## Dependence of the minimum direct gap of W4Se7S (P3m1) on biaxial strain in the (0001) plane

A target minimum direct gap of 0.873 eV, with a tolerance of 0.010 eV, is set for W4Se7S (P3m1). The required biaxial strain in the (0001) plane is located by calculations with rev-vdW-DF2 in VASP. No settings other than 0, +0.8, +1.6 and +2.4 % can be used for runs.

The search is started at +0.8 %, where 0.959 eV is obtained. A second run at +2.4 % is needed, because the first value is too high and one run gives no direction. It yields 0.789 eV. The last two runs, joined by a straight line, point to about +1.61 %. The nearest setting that can be used is +1.6 %, where 0.870 eV is found. This is within the tolerance, and the search ends after three runs.